To find the pressure at which Si5Ge2C3 (Imm2) attains a lattice parameter c of 25.42 Å, within 0.01 Å, we performed a series of PBE calculations with CP2K 2026.2. Since runs are possible only at 0, 1.5, 3 and 6 GPa, the answer is restricted to these values.

Starting at 0 GPa, we obtain 25.58 Å. It is known that pressure usually shortens the lattice parameters. As the current result was too high, this pointed to 3 GPa as the next setting, and the run there gave 25.42 Å. This result, 25.42 Å at 3 GPa, lies within the tolerance of the target, so the search ends after two runs.